A search among crystals of space group P1 for a given density

This page tracks a search through 12 crystals of space group P1 for a density of 5.276 g/cm³ within 0.200 g/cm³, with each candidate calculated separately in VASP at the PBE level. For guidance, the table below gives the known mean atomic mass of each candidate.

| candidate | mean atomic mass (u) |
|---|---|
| Mg7ZnCd2Te10 | 86.8 |
| Cd2HgSe3 | 110.4 |
| La6N | 121.1 |
| Cu2H3 | 26.0 |
| Cd3TeSe2 | 103.8 |
| MgCd5Te6 | 112.7 |
| LiBe2 | 8.3 |
| TiAl | 37.4 |
| DyAgH2 | 68.1 |
| Al4C | 24.0 |
| NiSi5 | 33.2 |
| MgSi6C6 | 20.4 |

To pick candidates, we rely on what earlier results for crystals of space group P1 show: those with a higher mean atomic mass mostly also have a higher density. Starting with La6N, the density is 6.292 g/cm³. Because the result is too high, we choose Cd3TeSe2 next, whose mean atomic mass of 103.8 u is lower. Its value is 5.388 g/cm³. With this result the search is complete, as this crystal is the one we set out to find.